## Pressure required for a target density of states near the Fermi level in Na3In (I4/mmm)

The question addressed is at which pressure the density of states near the Fermi level of Na3In (I4/mmm) comes to 0.511 states/eV per atom, within 0.005 states/eV per atom. It is answered with WC calculations in GPAW. Before these calculations, the structures were relaxed with PBEsol. No settings other than 0, 2, 4 and 6 GPa can be used for runs.

The initial calculation is performed at 0 GPa and yields 0.550 states/eV per atom. 2 GPa was chosen next and gave 0.509 states/eV per atom. It was selected because the first run, made at an extreme setting, gave a value that was too high, which leaves only the settings on one side.

The target of 0.511 states/eV per atom is thereby met within the tolerance. No further runs are needed. For exactly 0.511 states/eV per atom, interpolation between the runs indicates a setting of about 1.90 GPa.